**GaSb (zinc blende): finding the biaxial strain in the (111) plane that gives a chosen density**

I looked for the biaxial strain in the (111) plane at which GaSb (zinc blende) has a density of 5.45 g/cm³, allowing 0.01 g/cm³ either way, and used LDA in SIESTA for every run. The settings are limited to -1.2, 0, +1.2 and +2.4 %, so any run has to use one of them.

The first run, at 0 %, gave 5.65 g/cm³. At this point the result was too high. It is known that stretching a crystal usually lowers its density, and that told me which side to search on. The next setting was +1.2 %, with a result of 5.55 g/cm³. Drawing a straight line through the last two results, I expected the target near +2.4 %. The closest setting I could use was +2.4 %, which gave 5.45 g/cm³. Since this lies within the tolerance, no further runs were needed. The search took three runs in total.